The question is at which biaxial strain in the (11-20) plane the volume per atom of LuAl3O6 (R3) reaches 9.98 Å³, within 0.01 Å³. Calculations with PBE in GPAW answer it. Calculations can be performed at 0, +0.75, +1.5 and +2.25 % and at no other setting.

The first setting is 0 %. It yields 9.89 Å³. The last result was too low. It follows from physics that stretching a crystal usually gives it more volume. The search accordingly proceeds to +0.75 %. The run gives 9.98 Å³. The tolerance is met. The search concludes with two runs in total.